Runs with PBE in CP2K 2026.2 are used to find the pressure at which GeSn (zinc blende) has a lattice parameter a of 6.118 Å, to within 0.010 Å. Calculations are available only at the following settings: 0, 1.5, 3, 4.5 and 6 GPa.

The first run, at 0 GPa, gives 6.250 Å.

It is known that pressure usually shortens the lattice parameters. With the current value too high, the next run therefore uses 3 GPa and returns 6.123 Å. The result agrees with the target of 6.118 Å within the tolerance, so the search stops here.